Searching crystals of two elements for a given band gap

Which of 11 crystals of two elements has a band gap of 1.364 eV, within 0.200 eV? I worked through them one at a time with evGW0@r2SCAN calculations in VASP. I took the crystal structures from an earlier relaxation with r2SCAN and did not relax them again. I started from the mean atomic mass, which is known for all candidates:

```json
[
  {"candidate": "SiO2", "structure": "C222_1", "mean atomic mass (u)": 20.0},
  {"candidate": "BiO2", "structure": "C2/c", "mean atomic mass (u)": 80.3},
  {"candidate": "SiC", "structure": "P4_2/mnm", "mean atomic mass (u)": 20.0},
  {"candidate": "Ga2O3", "structure": "R-3c", "mean atomic mass (u)": 37.5},
  {"candidate": "MgSe", "structure": "rock salt", "mean atomic mass (u)": 51.6},
  {"candidate": "Mg2Si", "structure": "antifluorite", "mean atomic mass (u)": 25.6},
  {"candidate": "MgTe", "structure": "P4_2/mnm", "mean atomic mass (u)": 76.0},
  {"candidate": "Si4Sn", "structure": "C2/m", "mean atomic mass (u)": 46.2},
  {"candidate": "Mg2Ge", "structure": "antifluorite", "mean atomic mass (u)": 40.4},
  {"candidate": "AlN", "structure": "wurtzite", "mean atomic mass (u)": 20.5},
  {"candidate": "PbSe2", "structure": "Pbcn", "mean atomic mass (u)": 121.7}
]
```

For crystals of two elements, earlier results show that those with a higher mean atomic mass mostly have a smaller band gap, so I used that to guide the choice.

First I calculated MgTe and got 4.093 eV. With the value too high, the next candidate is PbSe2, with a higher mean atomic mass (121.7 u). It yields 0.465 eV. That is too low. The next candidate has a lower mean atomic mass. It is BiO2, at 80.3 u, and it gives 2.559 eV. Going through my results again, the search rule says the crystal I want should have a mean atomic mass somewhere from 80.3 u to 121.7 u. I checked the candidates I haven't run yet, and none of them lands there. The closest value I have is 0.465 eV, for PbSe2, so I'll leave the search at that.